**Selecting from crystals of space group I4mm by band gap**

I wanted to find which of 12 crystals of space group I4mm has a band gap of 2.0 eV, within 0.1 eV, calculating the band gap for one candidate at a time with revPBE in GPAW. All structures used here had first been relaxed with PBEsol. Below, each candidate is shown with its mean atomic mass, known in advance.

| candidate | mean atomic mass (u) |
|---|---|
| TiSnPb2O6 | 68 |
| TaNbO5 | 51 |
| YZnPt | 116 |
| YScInN3 | 48 |
| TaSbO5 | 55 |
| TaVO5 | 45 |
| HfRuWN3 | 84 |
| HfMoSe5 | 96 |
| BaSrRhO4 | 56 |
| Cs2MnH5F | 38 |
| HfTiAg | 111 |
| Cs2MnHF5 | 46 |

Earlier results for crystals of space group I4mm link the two properties: a higher mean atomic mass mostly means a smaller band gap. I pick the candidate accordingly. Starting candidate: YScInN3, result 0.6 eV. The result is below the target. Next came Cs2MnH5F, with a lower mean atomic mass of 38 u, which gave 2.0 eV. For Cs2MnH5F I obtained 2.0 eV, which meets the target. In total I needed two runs.